We sought the biaxial strain in the (001) plane at which the mean nearest-neighbour distance of CsPbCl3 (cubic perovskite) reaches 3.0167 Å to within 0.0020 Å, using vdW-DF-C09 calculations in SIESTA. Runs are available at -1, -0.5, 0, +0.5 and +1 % and at no other settings.

The search started at 0 %, where the value obtained was 3.0396 Å.

It is known that stretching a crystal usually moves its atoms apart. With the current value too high, the search moved to -1 %, where the result was 3.0162 Å.

With this value inside the tolerance, the search was concluded.

An interpolation between the runs indicates that 3.0167 Å itself would be obtained at roughly -0.979 %.